Which biaxial strain in the (001) plane gives Ba2TiSnO6 (P4/mmm) a mean nearest-neighbour distance of 2.2136 Å? The tolerance is 0.0010 Å. Runs with PBE in VASP settle this. Only the settings 0, +1.5, +3 and +4.5 % are available for runs.

The first run, at 0 %, gives 2.1925 Å.

The value so far is too low. It is known that stretching a crystal usually moves its atoms apart. The next setting is chosen on the side this points to. That setting is +3 %. It gives 2.2136 Å. This value counts as a match for the target of 2.2136 Å. The search ends here.